We want to find the biaxial strain in the (100) plane at which Sn2Pb2TeSe2S (P4/mmm) has a density of 6.928 g/cm³, give or take 0.010 g/cm³. To find it, we run r2SCAN+rVV10 in the unnamed code. We can only run the calculation at a fixed set of settings, namely -0.75, 0, +0.75 and +1.5 %.

Starting at 0 %, the result is 7.030 g/cm³. The current value is too high. It is known that stretching a crystal usually lowers its density. Following that, the next setting is +1.5 %, with a result of 6.898 g/cm³. The target lies between the results at 0 % and +1.5 %, so we try +0.75 %, which sits between them. It gives 6.963 g/cm³. The search stops with no setting found. The two neighbours +0.75 % and +1.5 % bracket the target, 6.928 g/cm³, but both results are outside the tolerance. We report +1.5 % as the closest, at 6.898 g/cm³, and note that a straight line between the two results reaches the target at about +1.15 %.